Here the aim is to find, among 11 crystals of space group Pmn2_1, one with a transverse speed of sound of 2.4 km/s, within 0.1 km/s. The calculations use MACE-MPA-0+D3(BJ) in MACE 0.3.16 and cover one candidate at a time. The table below lists the volume per atom of each candidate. These values come from earlier calculations.

| candidate | volume per atom (Å³) |
|---|---|
| ScTiO3 | 9.74 |
| HfSnO4 | 12.47 |
| HfGeO4 | 11.02 |
| GaAlP2 | 20.33 |
| GaAlAs2 | 22.81 |
| In2SeS | 24.66 |
| GaAlSb2 | 28.80 |
| CdBi2O6 | 14.56 |
| GaAlN2 | 10.94 |
| ScInO3 | 11.27 |
| HfSiO4 | 10.06 |

Among crystals of space group Pmn2_1, the volume per atom and the transverse speed of sound mostly move in opposite directions. So a larger volume per atom points to a lower transverse speed of sound. This guides the next choice.

First, GaAlP2 is calculated. The result is 3.6 km/s. Since this is too high, GaAlSb2 is chosen next. Its volume per atom, 28.80 Å³, is larger. It gives 2.3 km/s. That matches the target. No further crystal needs to be checked.